At which share of Ge replaced by Si does the lattice parameter a of CaGe2 (CdI2 type) reach 4.0077 Å, within 0.0070 Å? I answer this with PET-OMat-S calculations in UPET 0.3.1. I can run calculations only at the following settings: 0, 16.7, 50, 83.3 and 100 %.

Run one, at 0 %: 4.0310 Å. My first run used the setting at one end of the range, and its result came out too high. That leaves only settings on one side, so I ran 16.7 % next, which gives 4.0067 Å. This result lies within the tolerance of the target, and I stop after two runs. Between the runs, an interpolation puts the exact value of 4.0077 Å at about 16.0 %.